This memo sets out a search for the strain along [001] under uniaxial stress giving Cu2PdPtO4 (P2/m) a mean nearest-neighbour distance of 1.9275 Å within 0.0030 Å, using r2SCAN calculations in VASP. Only the settings -3, -2, -1 and 0 % are available for calculation.

A first calculation at 0 % yields 1.9505 Å. With the current result too high, the search moves to -2 %, because stretching a crystal usually moves its atoms apart. The new value is 1.9326 Å. A straight line through the last two runs reaches the target at about -2.6 %. The nearest available setting is -3 %, which gives 1.9187 Å. The bracketing settings -3 % and -2 % are neighbours, and neither brings the result within tolerance of the target, which is 1.9275 Å. Of the two, -2 % is closer, at 1.9326 Å. A linear fit between them meets the target at approximately -2.4 %.